Finding the strain along [11-20] under uniaxial stress that gives Mo2TeSe3 (P3m1) a chosen density

Using PBE+D3(BJ) in VASP, we look for the strain along [11-20] under uniaxial stress that brings the density of Mo2TeSe3 (P3m1) to 7.37 g/cm³, within 0.01 g/cm³. The runs can only be made at the following settings: -2.4, -1.2, 0, +1.2 and +2.4 %.

As a starting point, we take 0 %. The result is 7.42 g/cm³.

At this point the value is too high. It is known that stretching a crystal usually lowers its density, so the search moves to +2.4 %. The result there is 7.31 g/cm³.

The last two runs define a straight line, which crosses the target at about +1.1 %. At +1.2 %, the nearest available setting, the result is 7.36 g/cm³.

That is close enough to 7.37 g/cm³, and no further runs are needed.

Here is an overview of all the runs, given in the same order as they were made.

| strain (%) | density (g/cm³) |
|---|---|
| 0 | 7.42 |
| 2.4 | 7.31 |
| 1.2 | 7.36 |